We have 12 crystals that contain indium. We want one with a formation energy of -2.2739 eV/atom, give or take 0.0900 eV/atom. Each candidate is calculated in turn with SevenNet-0 in SevenNet 0.13.0. Previous calculations already give one property for each candidate. That property is the mean nearest-neighbour distance. The table shows it.

| candidate | structure | mean nearest-neighbour distance (Å) |
|---|---|---|
| BaInH3 | cubic perovskite | 2.334 |
| LiHf2InO6 | R3 | 2.060 |
| In6Se7 | P2_1/m | 2.746 |
| AlInO3 | cubic perovskite | 2.011 |
| TaInO4 | P2/c | 1.980 |
| AlIn3P4 | P-43m | 2.471 |
| Sr2In2O5 | Ima2 | 2.189 |
| MnInAsSe | R3m | 2.607 |
| In2Cu3Sb | Amm2 | 2.695 |
| GaIn2P3 | Cc | 2.449 |
| InH2F | P4/mmm | 1.956 |
| InSb | zinc blende | 2.873 |

For crystals that contain indium, mean nearest-neighbour distance and formation energy tend to rise together. A larger mean nearest-neighbour distance mostly means a higher formation energy. This trend steers the search.

The search begins with InSb, which gives -0.1157 eV/atom. The last result is too high. So the next candidate has a smaller mean nearest-neighbour distance: Sr2In2O5, at 2.189 Å. It gives -2.1478 eV/atom. The linear estimate from the last two results is a mean nearest-neighbour distance of about 2.147 Å. Among the remaining candidates, LiHf2InO6 is nearest, with 2.060 Å. The result is -2.8216 eV/atom. The search ends here without a match. From the results so far and the rule that guided the search, the wanted crystal should have a mean nearest-neighbour distance between 2.060 Å and 2.189 Å. None of the untried candidates has a mean nearest-neighbour distance in that range. The closest result was that of Sr2In2O5, at -2.1478 eV/atom.